Screening crystals that contain boron for a chosen volume per atom

The question here is which of 12 crystals that contain boron has a volume per atom of 20.88 Å³, within 0.80 Å³. We calculate the volume per atom one candidate at a time with rMS-RPBEl in VASP.

The table below gives the mean atomic mass of each candidate, which we know in advance.

```
candidate,structure,mean atomic mass (u)
In2BP3,Imm2,55.6
LiAgB2S4,I-4,33.1
AgBS2,I-42d,45.7
LiBS2,I-42d,20.5
Ga3InBSb5,R3m,94.4
Ga3InBBi5,R3m,138.0
Ga2BP3,Imm2,40.5
InBN2,P3m1,38.4
Al2BP3,Imm2,26.3
AlBN2,P3m1,16.5
ScBN2,P3m1,20.9
GaBN2,P3m1,27.1
```

For crystals that contain boron, earlier results suggest that a higher mean atomic mass mostly goes with a larger volume per atom. That tells us which candidate to try.

We begin with Ga3InBSb5. The calculation gives 28.33 Å³. The result exceeds the target. The next choice, AgBS2, has a lower mean atomic mass of 45.7 u and gives 16.32 Å³. If we draw a straight line through the last two points, the target sits near a mean atomic mass of 64.2 u. The nearest remaining candidate is In2BP3, at 55.6 u, which gives 20.51 Å³. We can stop here. In2BP3 comes out at 20.51 Å³, which is on target, after three runs.